## Biaxial strain in the (100) plane as a control parameter for the volume per atom of VPtSe4 (C2/m)

For VPtSe4 (C2/m), the biaxial strain in the (100) plane is varied until the volume per atom comes within 0.03 Å³ of 19.91 Å³, with each setting calculated in GPAW 26.7.0 at the PBE+D3(BJ) level. Runs are possible at the following settings only: -2.4, -1.6, -0.8 and 0 %.

Starting at 0 %, the first result is 19.96 Å³.
The next setting is -1.6 %, since the value so far is too high and stretching a crystal usually gives it more volume. The run with -1.6 % returns 19.68 Å³.
Since the results at -1.6 % and 0 % bracket the target, a run at -0.8 % is carried out next and yields 19.82 Å³.
The search ends without a match. Between -0.8 % and 0 %, which are neighbours among the available settings, the target of 19.91 Å³ is crossed, yet both results fall outside the tolerance. 0 % comes closest, giving 19.96 Å³. Linear interpolation places the target at about -0.29 %.

A complete record of the runs is given in the following table, ordered as they were performed.

| strain (%) | volume per atom (Å³) |
|---|---|
| 0 | 19.96 |
| -1.6 | 19.68 |
| -0.8 | 19.82 |